Here I looked for the shear strain between [100] and [010] that gives Al3Cu2Ag (P2/m) a mean nearest-neighbour distance of 2.6203 Å, allowing a deviation of 0.0007 Å. All runs used PET-OMat-S in UPET. One thing to be aware of is that the setting cannot be varied freely. Runs are possible at 0, +0.75, +1.5 and +2.25 % and at no other values.

The first run, at 0 %, gives 2.6260 Å.

Starting at an extreme setting has a useful consequence here: the value was too high, so every remaining candidate lies on the same side. The next run used +0.75 % and returned 2.6208 Å. This result is within the tolerance, which ends the search.